Density of TiVO4 (I-4m2) as a function of biaxial strain in the (110) plane

Target: a density of 3.97 g/cm³ for TiVO4 (I-4m2), within 0.01 g/cm³. Setting varied: biaxial strain in the (110) plane. Method: PET-OMat-S in UPET. Values are available at -2.4, -1.2, 0, +1.2 and +2.4 %. Other settings have no entries.

Run 1 is at 0 %. The result is 3.88 g/cm³. The value so far is too low. Since stretching a crystal usually lowers its density, the next run uses -2.4 %. It gives 3.97 g/cm³. That is within the tolerance. In total the search took two runs.